Matching a target shear modulus within crystals of space group P-6m2 that contain sulfur

Which of 8 crystals of space group P-6m2 that contain sulfur has a shear modulus of 32.2 GPa, within 3.0 GPa? We calculate the shear modulus one candidate at a time with PBEsol in the unnamed code. Earlier calculations provide the formation energy of each candidate, listed below.

\begin{tabular}{lr}
\hline
candidate & formation energy (eV/atom) \\
\hline
Nb4Se3S & -0.799 \\
Na2LiCuS2 & -0.918 \\
La2HSeSF & -2.342 \\
La2HS2F & -2.397 \\
VTl2CS & 0.291 \\
AlGaIn2S6 & -0.651 \\
Nb4SeS3 & -1.000 \\
Co2SeS & -0.291 \\
\hline
\end{tabular}

Earlier results for crystals of space group P-6m2 that contain sulfur show that those with a higher formation energy mostly have a lower shear modulus, and this guides the choice.

We start with VTl2CS, which gives 25.4 GPa. The last value lies below the target, so the next candidate needs a lower formation energy. We choose Co2SeS (-0.291 eV/atom), which gives 34.3 GPa. This crystal is the one the search looks for, so it ends here.